## Picking one crystal from crystals of three elements by its effective hole mass

The question is which of 10 crystals of three elements reaches an effective hole mass of 0.36 mₑ, within 0.05 mₑ. Candidates are calculated one after another using PBE in VASP.

Band gap of each candidate, from earlier calculations:

| candidate | structure | band gap (eV) |
|---|---|---|
| RbSb2S4 | P-1 | 1.4 |
| TlBiF4 | P-42_1m | 3.7 |
| Y6AlN7 | C2/m | 0.4 |
| LaLuO3 | cubic perovskite | 2.3 |
| GaIn2P3 | Cm | 0.7 |
| Zn2NiO3 | P-3m1 | 0.6 |
| RbAgSe | half-Heusler | 0.4 |
| CsK3Br4 | Im-3m | 3.8 |
| Mg3Te2Se | P3m1 | 1.8 |
| B4P3N | R3m | 0.9 |

For crystals of three elements, earlier calculations found a larger effective hole mass mostly where the band gap is larger. The next candidate is picked on that basis. A first calculation for Mg3Te2Se gives 0.45 mₑ. That is too high, so the next candidate should have a smaller band gap: B4P3N, with 0.9 eV, which gives 0.32 mₑ. This is the crystal sought, and the search ends.